### A search of crystals of two elements for a prescribed static permittivity

Among 9 crystals of two elements, we seek a crystal whose static permittivity equals 11.2 to within 0.3. Candidates are calculated one after the other with PBE+D3(BJ), using ABINIT.

The minimum direct gap of each candidate is known from earlier calculations and is listed in the following table.

| candidate | minimum direct gap (eV) |
|---|---|
| PbI2 (CdI2 type) | 2.187 |
| MgCl2 (CdI2 type) | 5.565 |
| SiS2 (I-42d) | 2.987 |
| MgI2 (CdI2 type) | 3.750 |
| BiCl3 (C2/m) | 3.186 |
| MgBr2 (CdI2 type) | 4.383 |
| BiBr3 (C2/m) | 2.687 |
| BiI3 (C2/m) | 2.318 |
| SiS2 (Ibam) | 2.974 |

Within crystals of two elements, those with a larger minimum direct gap have in earlier results mostly shown a lower static permittivity. The next candidate is chosen with this in mind.

1. Starting with MgBr2, one obtains 6.2.
2. Since the value is too low, the search moves to a smaller minimum direct gap and takes SiS2 (Ibam) (2.974 eV), which yields 5.5.
3. Contrary to expectation, the calculation for SiS2 (Ibam) moves the result away from the target. The minimum direct gap is therefore not decisive by itself. The search is continued. Being below the target, the result points to a crystal with a smaller minimum direct gap. For PbI2, with 2.187 eV, the calculation gives 16.2.
4. The last two results, connected by a straight line, point to a minimum direct gap of about 2.555 eV. The next candidate is therefore BiBr3, whose minimum direct gap of 2.687 eV is closest. Its result is 11.1.

Since this crystal matches the target of 11.2, the search concludes with it.